Candidates: 12 point defects in crystals that contain gallium. Target change in volume per atom: 4.78 %, within 0.20 %. Method: PBE in GPAW, one candidate at a time.

The table lists the distance to the site's neighbours for each candidate. The values come from earlier calculations.

\begin{tabular}{lrrr}
\hline
candidate & crystal structure & defect & mean distance to neighbours (Å) \\
\hline
Al5GaAs6 & Cm & Si-doped, cell of 36 atoms & 2.436 \\
GaBAs2 & P-4m2 & C-doped, cell of 32 atoms & 2.174 \\
Ga2AsP & R3m & Sn-doped, cell of 32 atoms & 2.632 \\
AlGa7As8 & Cm & 6.25\% Ge & 2.473 \\
GaCuTeS & I2\_12\_12\_1 & As-doped, cell of 32 atoms & 2.423 \\
Na2Ga2Se3 & C2/m & S-doped, cell of 28 atoms & 2.385 \\
Ga & Cmce & 6.25\% Pb, +2.4\% biaxial strain in the (100) plane & 3.006 \\
Ga2SbAs & P3m1 & Cd-doped, cell of 36 atoms & 2.695 \\
GaInSb2 & P3m1 & 12.5\% Si & 2.532 \\
Al3Ga4As7 & Cm & Be-doped, cell of 28 atoms & 2.302 \\
AlGa3InAs5 & R3m & Sn-doped, cell of 30 atoms & 2.686 \\
GaIn2As3 & P3m1 & Sn-doped, cell of 24 atoms & 2.679 \\
\hline
\end{tabular}

For point defects in crystals that contain gallium, distance to the site's neighbours and change in volume per atom tend to rise together. Earlier results show a larger distance to the site's neighbours mostly paired with a larger change in volume per atom. This steers the choice.

The opening candidate, S-doped Na2Ga2Se3, yields −1.01 %.

This undershoots. The search turns to Ga with 6.25% Pb, whose distance to the site's neighbours is larger at 3.006 Å. The result is 4.64 %.

This crystal fits the requirement. No further candidates are needed.